**Substitution energy across point defects in crystals that contain silver and choice of a crystal with the wanted value**

Which of 10 point defects in crystals that contain silver has a substitution energy of 1.469 eV, within 0.100 eV? To answer this, the substitution energy was calculated for one candidate at a time with r2SCAN+rVV10 in the unnamed plane-wave code.

From earlier calculations, the distance to the site's neighbours is already known for every candidate. These values are collected below.

<table>
<tr><th>candidate</th><th>crystal structure</th><th>defect</th><th>mean distance to neighbours (Å)</th></tr>
<tr><td>TiAg</td><td>P4/nmm</td><td>Cd-doped, cell of 32 atoms</td><td>2.92</td></tr>
<tr><td>InAg3</td><td>Cu3Au type</td><td>Sn-doped, cell of 32 atoms</td><td>2.95</td></tr>
<tr><td>In3AgP2Te2</td><td>P-4m2</td><td>Ge-doped, cell of 32 atoms</td><td>2.58</td></tr>
<tr><td>ZrAg5</td><td>P4/mmm</td><td>Cu-doped, cell of 24 atoms</td><td>2.90</td></tr>
<tr><td>GaAgO2</td><td>Pna2_1</td><td>Pb-doped, cell of 32 atoms</td><td>2.16</td></tr>
<tr><td>Ag3SeNO3</td><td>R3c</td><td>Bi-doped, cell of 32 atoms</td><td>2.05</td></tr>
<tr><td>AlAgO2</td><td>P6_3/mmc</td><td>Pb-doped, cell of 32 atoms</td><td>2.29</td></tr>
<tr><td>InAg6Sn</td><td>Pmm2</td><td>Mg-doped, cell of 32 atoms</td><td>2.98</td></tr>
<tr><td>Mg2InAgS4</td><td>I-42m</td><td>Ga-doped, cell of 40 atoms</td><td>2.42</td></tr>
<tr><td>ScZrAgSe4</td><td>Imma</td><td>Te-doped, cell of 56 atoms</td><td>2.84</td></tr>
</table>

For point defects in crystals that contain silver, earlier results indicate that the substitution energy is mostly lower where the distance to the site's neighbours is larger. This relation was used to choose candidates.

First in line is Mg-doped InAg6Sn, yielding -0.712 eV. Since the value is below the target, the next choice is Ga-doped Mg2InAgS4, whose distance to the site's neighbours is smaller at 2.42 Å. The result is 2.965 eV. Next, Ge-doped In3AgP2Te2 is chosen, since its distance to the site's neighbours of 2.58 Å lies nearest to 2.65 Å, where a straight line through the last two results meets the target. It gives 1.492 eV. This matches 1.469 eV within the tolerance, and the search ends with this crystal.